### Searching crystals of space group P1 for a given mean nearest-neighbour distance

Which of 10 crystals of space group P1 has a mean nearest-neighbour distance of 2.6091 Å, within 0.0400 Å? This is answered by calculating the mean nearest-neighbour distance of one candidate at a time, with PBEsol in GPAW. The following table shows the mean atomic mass of all candidates, known in advance.

| candidate | mean atomic mass (u) |
|---|---|
| Ge2SnTe3 | 108 |
| LiZnPTe3Se | 81 |
| Si2GeC | 35 |
| ZrTi2Si3O12 | 26 |
| SiGe2PbN4O2 | 47 |
| TiSi2GeN4O2 | 26 |
| GaAlAs2 | 62 |
| Zn4TeSe2S | 72 |
| LiZnPTeSe3 | 67 |
| Ge2SnS5O | 49 |

The choice of candidates is guided by earlier results for crystals of space group P1. In these, a higher mean atomic mass has mostly come with a larger mean nearest-neighbour distance. LiZnPTeSe3 is calculated first, with a result of 2.3339 Å. Too low, so the next choice is LiZnPTe3Se, whose mean atomic mass is higher (81 u). The result is 2.4166 Å. To bring the result up, the search picks a crystal with a higher mean atomic mass: Ge2SnTe3 (108 u). It gives 2.8625 Å. The search ends here without a match. Judging by the results so far and by the rule that guided the search, the wanted crystal should have a mean atomic mass between 81 u and 108 u, but none of the untried candidates lies in that range. The closest result was that of LiZnPTe3Se, at 2.4166 Å.